Among 12 films that contain phosphorus, a crystal with an electron affinity of 3.281 eV, within 0.050 eV, was sought. Candidates were calculated one after another with PBE+D4 in CP2K. Before these calculations, all structures had been relaxed using PBEsol.

Before the search, the band gap of each candidate was known from earlier calculations. The values were these.

```
candidate,crystal structure,film,band gap (eV)
GaP(110),zinc blende,7.7 Å,1.2
Ga2PN(11-20),R3m,3.5 Å,2.4
Al5As3P2(100),Imm2,4.0 Å,2.1
GaBP2(11-20),P3m1,3.5 Å,1.3
Al2InAs2P(010),Cm,4.1 Å,1.9
Ca4P2O(100),I4/mmm,8.9 Å,0.9
BP(10-10),wurtzite,11.0 Å,0.6
AlGaPN(11-20),P3m1,3.5 Å,2.5
Ga3In3As5P(100),–,"12 Å, P at the surface",1.0
In3AsP2(100),I-4m2,6.3 Å,0.5
Ga2AsP(11-20),P3m1,7.8 Å,1.6
InP(110),zinc blende,18.7 Å,1.0
```

The choice of candidates followed earlier results for films that contain phosphorus, in which a larger band gap mostly came with a smaller electron affinity. InP(110) was calculated first and gave 4.284 eV. The result exceeded the target, and Al2InAs2P(010), whose band gap was 1.9 eV, was chosen for its larger band gap. It gave 3.575 eV. A linear estimate through the last two results suggested a band gap near 2.3 eV. The nearest remaining candidate, Ga2PN(11-20) at 2.4 eV, yielded 3.294 eV. This was the crystal that had been looked for, and the search ended.